For WMo3N4 (P6_3mc), the pressure was sought at which the volume per atom equals 10.11 Å³ to within 0.01 Å³, using VASP 6.6.1 with r2SCAN. No settings other than 0, 2.5, 5 and 7.5 GPa are accessible in the calculations.

At 5 GPa, the first calculation yielded 9.97 Å³.

As the result is too low and pressure lowers the volume per atom, the search was moved accordingly. With 0 GPa, 10.11 Å³ was obtained.

This lies within the tolerance, and the search was completed.